## Biaxial strain in the (0001) plane required for a target minimum direct gap of MgGeN2 (R-3m)

Calculations with PBEsol in VASP 6.6.1 determine the biaxial strain in the (0001) plane at which the minimum direct gap of MgGeN2 (R-3m) comes to 2.96 eV, within 0.03 eV. The choice of setting is restricted to -2, -1, 0, +1 and +2 %.

Starting at 0 % gives 2.83 eV. This is too low, and one run does not show which way to go, so a second run follows at +2 %. It gives 2.49 eV.

A straight line through the last two runs reaches the target at about -0.8 %. The nearest available setting, -1 %, gives 2.94 eV. The target of 2.96 eV is met at -1 % with 2.94 eV, after three runs.